Looking through crystals of space group I-4 for a wanted density

Search over 12 crystals of space group I-4 for a density of 4.01 g/cm³, to within 0.10 g/cm³. Calculations: PBEsol in GPAW, one crystal at a time. Candidates with their known mean atomic mass:

| candidate | mean atomic mass (u) |
|---|---|
| GeSnS4 | 53.26 |
| Si9C | 26.48 |
| LaAgW2Se8 | 103.85 |
| YTi2NbO8 | 33.79 |
| ZnCuAgSiSe4 | 72.60 |
| NaLiGa2S4 | 37.20 |
| CdCuAgSnSe4 | 89.80 |
| Al4AsP3O16 | 22.16 |
| AlGaCu2Se4 | 67.46 |
| ZnCu2SiTe4 | 91.37 |
| Li2GePbTe4 | 100.51 |
| BaMgWMoO8 | 47.45 |

In earlier results for crystals of space group I-4, a higher density was mostly found together with a higher mean atomic mass. This steers the choice.

Run 1: ZnCu2SiTe4, with a density of 5.85 g/cm³.

The value is too high, so the next pick has a lower mean atomic mass. GeSnS4, with 53.26 u, gives 3.48 g/cm³.

The last two results, joined by a straight line, meet the target at a mean atomic mass of about 61.78 u. Of the remaining crystals, AlGaCu2Se4 (67.46 u) is closest. It gives 5.20 g/cm³.

Search finished after three runs with no match. On the present results and the search rule, the mean atomic mass wanted lies between 53.26 u and 67.46 u. The untried candidates all fall outside that range. Of those calculated, GeSnS4 came closest, at 3.48 g/cm³.